**A target ionisation energy among films with (10-10) faces**

We search 12 films with (10-10) faces for an ionisation energy of 6.31 eV, within 0.08 eV, calculating one candidate after another with PBEsol in the unnamed plane-wave code.

We already have the band gap for all candidates from earlier calculations. Here they are.

```
candidate          crystal structure                    film  band gap (eV)
AcN(10-10)                  wurtzite                   7.3 Å          0.180
In6PN5(10-10)                   P31m                  16.4 Å          0.272
Mg2Zn3CdO6(10-10)               P31m                   5.0 Å          1.858
AlGaInAs3(10-10)                   –  7 Å, As at the surface          0.886
Ga2InP3(10-10)                P6_3mc                   6.8 Å          1.115
Zn2CdSe3(10-10)               P6_3mc                   3.5 Å          1.921
Mg2SnS3(10-10)                 P-3m1                   9.8 Å          0.887
CdO(10-10)                  wurtzite                  12.6 Å          0.243
InAs(10-10)                 wurtzite                  11.2 Å          0.583
K2TiF6(10-10)                  P-3m1                  19.8 Å          4.957
Al2S3(10-10)                    R-3c                   3.5 Å          2.890
In6SbAs3P2(10-10)               P31m                   6.4 Å          0.929
```

Earlier results for films with (10-10) faces show that those with a larger band gap mostly have a higher ionisation energy. We use this to choose the next candidate. The first candidate is K2TiF6(10-10), and its ionisation energy comes out as 7.45 eV. Too high. We move to a smaller band gap and take Al2S3(10-10), with 2.890 eV, which gives 6.31 eV. The search stops with this crystal, since it is the one we were looking for.